Our target is a minimum direct gap of 5.485 eV for CsNaF2 (R-3m), within 0.005 eV, and the setting to vary is the biaxial strain in the (0001) plane. Each run is a PBE calculation in FLEUR. The choice is limited, as the calculations can be carried out only at 0, +0.5, +1 and +1.5 %.

We begin at +1 %, which yields 5.425 eV.

This is below the target, but one run alone cannot say in which direction to move. A second run at 0 % gives 5.488 eV.

The result is within the tolerance, so the search finishes after two runs.